This memo describes a search among 13 crystals that contain selenium for one with a band gap of 0.17 eV, within 0.04 eV. Candidates are calculated one by one with PBEsol in VASP 6.6.1.

The table below lists the formation energy of each candidate, as known from earlier calculations.

| candidate | structure | formation energy (eV/atom) |
|---|---|---|
| Sn4Pb2Te3Se3 | P2/m | −0.3863 |
| Zn4CdTe4Se | R-3m | −0.2115 |
| Sr2Cu2SeSF2 | P4mm | −2.0938 |
| WSb2Se6 | Aea2 | −0.0555 |
| AlInSe3 | Cc | −0.6461 |
| SiGeSn2Se8 | Pmmm | −0.0541 |
| Zn3Hg2Se4S | R3m | −0.4636 |
| Zn3Te2Se | P-3m1 | −0.2294 |
| Pb7Se3S4 | R-3m | −0.5447 |
| ZnSnSeS | P3m1 | −0.4509 |
| ZnBeCd2Se4 | Pmm2 | −0.6024 |
| Cd6Te4SeS | Cm | −0.4298 |
| Lu2CdSe4 | spinel | −1.4736 |

The selection relies on a trend seen in earlier results for crystals that contain selenium: those with a higher formation energy mostly have a smaller band gap.

1. A first calculation, for AlInSe3, gives 1.10 eV.
2. The result lies above the target, so SiGeSn2Se8 is taken next because of its higher formation energy of −0.0541 eV/atom. It gives 0.00 eV.
3. Drawing a straight line through the two most recent results gives a formation energy of roughly −0.1456 eV/atom. Among those left, Zn4CdTe4Se (−0.2115 eV/atom) is nearest and yields 0.00 eV.
4. To raise the result, the next crystal has a lower formation energy: Sn4Pb2Te3Se3, at −0.3863 eV/atom. Its calculation gives 0.00 eV.
5. The result lies below the target, so Pb7Se3S4 is taken next because of its lower formation energy of −0.5447 eV/atom. It gives 0.17 eV.

This is the crystal in question, and no further candidates are examined.